Adjustment of the biaxial strain in the (001) plane to reach a chosen mean nearest-neighbour distance for Si3GeSnC3 (Cm)

At what biaxial strain in the (001) plane does the mean nearest-neighbour distance of Si3GeSnC3 (Cm) reach 1.991 Å, to within 0.001 Å? This is answered with a series of PET-OMAD-S calculations in UPET. Only the settings 0, +0.75, +1.5 and +2.25 % are available for runs in this workflow.

Starting at 0 % gives a value of 1.976 Å.

At this point the result is too low. It is known that stretching a crystal usually moves its atoms apart, so the search moves to +1.5 %, obtaining 1.986 Å.

Drawing a straight line through the two most recent points suggests about +2.25 %. The closest setting that can be used is +2.25 %, yielding 1.991 Å.

The result is close enough to 1.991 Å, and the search stops here after three runs.